The question here is what biaxial strain in the (001) plane brings the mean nearest-neighbour distance of Rb2Se (antifluorite) to 3.4568 Å, within 0.0020 Å. Runs with r2SCAN in VASP are used to find it. The data set contains runs for -2.25, -1.5, -0.75 and 0 %, and for no other settings.

The first setting tried is 0 %, and the result is 3.4868 Å. At this point the value is too high. The search continues on the side given by the fact that stretching a crystal usually moves its atoms apart, which leads to −0.75 % and a result of 3.4764 Å. Following a straight line through the two most recent runs, the target would be met at roughly −2.16 %. At −2.25 %, the nearest setting, the result is 3.4565 Å. That lies close enough to the target of 3.4568 Å, so no further runs are needed.